We look for the pressure that brings the density of Hf2Ti2C3N (R3m) to 9.471 g/cm³ (tolerance 0.020 g/cm³), using optB88-vdW in CP2K 2026.2. Runs are possible only at 0, 3, 6 and 12 GPa.

The first run, at 0 GPa, gives 9.368 g/cm³. The value so far is too low. Since pressure raises the density, the next run uses 6 GPa. It gives 9.582 g/cm³. A straight line through the last two runs reaches the target near 2.9 GPa. The nearest available setting is 3 GPa, which gives 9.477 g/cm³. That is within the tolerance. The search ends after three runs.